### Finding a target maximum atomic spin moment among crystals of four elements

Among 9 crystals of four elements, we looked for one with a maximum atomic spin moment of 2.2 μB, within 0.1 μB. The maximum atomic spin moment was calculated with optB88-vdW in SIESTA, candidate by candidate. The geometries came from an earlier relaxation with rev-vdW-DF2.

The density of states near the Fermi level of every candidate was already known from earlier calculations. Here they are.

```
candidate    structure  DOS within 0.2 eV of the Fermi level (states/eV per atom)
MnFeP2S6            C2                                                      0.691
VWTe3Se           P3m1                                                      0.255
Cr2PtTe4Se2       P3m1                                                      0.416
FeBiSO2           Pmm2                                                      0.483
FeSbSO2           Pmm2                                                      0.389
VMoSe2S2         P-6m2                                                      0.388
FeBiSbTe4          R3m                                                      0.685
Cr2SeI2O          Pmm2                                                      0.420
MnMoAs2Cl2          Cm                                                      0.474
```

The choice followed earlier results for crystals of four elements. In these, the maximum atomic spin moment was mostly larger where the density of states near the Fermi level was higher.

The first candidate was MnMoAs2Cl2. Its maximum atomic spin moment came out as 2.8 μB.

The result was above the target. We chose FeSbSO2, whose density of states near the Fermi level was lower at 0.389 states/eV per atom. It gave 2.6 μB.

Too high. The next candidate needed a lower density of states near the Fermi level. VMoSe2S2 had 0.388 states/eV per atom and gave 0.7 μB.

The search ended without a match. The results so far and the search rule put the wanted density of states near the Fermi level between 0.388 states/eV per atom and 0.389 states/eV per atom. No untried candidate lay in that range. The closest result was that of FeSbSO2, at 2.6 μB.